Which of 9 films that contain nitrogen has a minimum direct gap of 2.5 eV, within 0.1 eV? We calculate the minimum direct gap one candidate at a time with PBE+D3(BJ) in CP2K. Earlier calculations give the mean nearest-neighbour distance of each candidate, listed below.

```
candidate           crystal structure                    film  mean nearest-neighbour distance (Å)
Sr4N2ClF(11-20)                     –  8 Å, Cl at the surface                               2.4993
Sr4BrN2F(11-20)                     –  8 Å, Br at the surface                               2.5031
InN(11-20)                   wurtzite                   3.6 Å                               2.0863
Al2GaB3P3N3(10-10)               P31m                   4.8 Å                               1.6900
Sr2NF(11-20)                        –   8 Å, F at the surface                               2.4552
Ge3N4(0001)                    P6_3/m                   4.7 Å                               1.8061
Al2GaN3(010)                     Imm2                   9.4 Å                               1.8607
Al4As3N(10-10)                      –  14 Å, N at the surface                               2.2539
Si3N4(0001)                    P6_3/m                   5.9 Å                               1.6645
```

Earlier results for films that contain nitrogen show that those with a larger mean nearest-neighbour distance mostly have a smaller minimum direct gap. We use this to guide the choice. We start with Sr4BrN2F(11-20), whose minimum direct gap comes out as 0.8 eV. Too low. We move to Ge3N4(0001), whose mean nearest-neighbour distance is smaller at 1.8061 Å, and get 0.3 eV. Against expectation, Ge3N4(0001) ends up further from the target. The mean nearest-neighbour distance is only part of the picture, and the search continues. Since the result is below the target, we pick a crystal with a smaller mean nearest-neighbour distance, namely Si3N4(0001) (1.6645 Å). It gives 2.6 eV. With this result within the tolerance, we have found our crystal after three runs in total.